To find which of 11 point defects in crystals that contain arsenic reaches a change in volume per atom of 0.79 %, to within 0.10 %, the candidates go through PBEsol calculations in GPAW 26.7.0 one at a time. Each candidate's distance to the site's neighbours has been calculated before. The values are as follows.

| candidate | crystal structure | defect | mean distance to neighbours (Å) |
|---|---|---|---|
| GaInAs2 | R3m | Pb-doped, cell of 28 atoms | 2.719 |
| Si3As4 | P-43m | P-doped, cell of 28 atoms | 2.294 |
| Ga4In2SbAs5 | P3m1 | 20% Si | 2.445 |
| Ga3SbAs2 | P3m1 | Te-doped, cell of 36 atoms | 2.700 |
| Ga3In2As5 | Cm | 16.7% Ge | 2.507 |
| Al2In2AsN3 | Pm | Te-doped, cell of 32 atoms | 2.632 |
| TaSiAs | P4/nmm | Mn-doped, cell of 24 atoms | 2.626 |
| Al4SbAs2P | Pm | Ge-doped, cell of 32 atoms | 2.466 |
| Ga3AlAs4 | Cm | 12.5% Se | 2.558 |
| GaAs | zinc blende | Sb-doped, cell of 32 atoms | 2.597 |
| Al2Ga3SbAs4 | R3m | Pb-doped, cell of 30 atoms | 2.739 |

Earlier results for point defects in crystals that contain arsenic show that those with a larger distance to the site's neighbours mostly have a larger change in volume per atom. This guides the choice of the next candidate.

The first candidate is Mn-doped TaSiAs, with a change in volume per atom of -1.15 %. That is too low, so the next candidate should have a larger distance to the site's neighbours: Pb-doped Al2Ga3SbAs4, at 2.739 Å. It gives 2.63 %. If the last two results are joined by a straight line, the target falls at a distance to the site's neighbours of roughly 2.684 Å. Of the remaining crystals, Te-doped Ga3SbAs2 (2.700 Å) is nearest, and it yields 0.79 %. That is close enough to the target to end the search, after three runs, with this crystal.